## Screening crystals of space group Pm-3n for a target volume per atom

Which of 10 crystals of space group Pm-3n has a volume per atom of 18.9 Å³, within 0.2 Å³? The volume per atom is calculated for one candidate at a time with SevenNet-l3i5 in SevenNet. The table below gives the mean atomic mass of every candidate, which is known in advance.

```
candidate  mean atomic mass (u)
Ti3Sb                     66.34
V3Al                      44.95
V3Ga                      55.64
Cr3Rh                     64.72
Nb3Si                     76.70
Ti3Pt                     84.67
Nb3Au                    118.92
Fe3Si                     48.91
Cr3Ge                     57.15
Nb3Sn                     99.36
```

Earlier results for crystals of space group Pm-3n show that those with a higher mean atomic mass mostly have a larger volume per atom. This guides the choice of the next candidate. First, V3Ga is calculated. Its volume per atom is 13.7 Å³. That is too low, so a crystal with a higher mean atomic mass comes next: Nb3Sn, whose mean atomic mass is 99.36 u. It gives 19.0 Å³. This is the crystal the search was looking for, found after two runs.